### Pressure as a control on the density of states near the Fermi level of WMoP2Br2 (P-6m2)

Calculations with LDA in PySCF are used to determine the pressure at which WMoP2Br2 (P-6m2) has a density of states near the Fermi level of 0.843 states/eV per atom, to within 0.004 states/eV per atom. The structures used here had previously been relaxed with PBE+D3(BJ). No settings other than 0, 1, 2 and 4 GPa were considered in the runs.

We begin at 0 GPa, where the calculation yields 0.892 states/eV per atom. Starting from an end setting, the search obtained a value above the target, so only settings on the opposite side remain under consideration. Of these, 2 GPa is taken next and gives 0.845 states/eV per atom. That result is close enough to the target, so no further runs are needed. In total the search took two runs.